Finding the biaxial strain in the (111) plane that gives Al3GaP4 (P-43m) a chosen strain normal to the plane

Here we look for the biaxial strain in the (111) plane at which the strain normal to the plane of Al3GaP4 (P-43m) equals −0.52 %, within 0.07 %, based on PET-OMat-S calculations in UPET. Runs are available only at the following settings: -1.6, -0.8, +0.8 and +1.6 %.

At +1.6 %, the starting point, the result is −0.74 %. So far the result is too low. It is known that a crystal that is stretched in a plane usually gets thinner across it, which points the search toward −0.8 %. That run gives 0.40 %. A linear estimate based on the last two runs suggests +1.14 %. Since +0.8 % is the nearest setting available, that is where the next run goes. It gives −0.38 %. Here the search runs out of settings. The result for +0.8 % and the result for +1.6 % sit on either side of −0.52 %, but neither is within the tolerance. Of the two, +0.8 % comes closest with −0.38 %. Joining the two results with a straight line reaches −0.52 % near +1.11 %.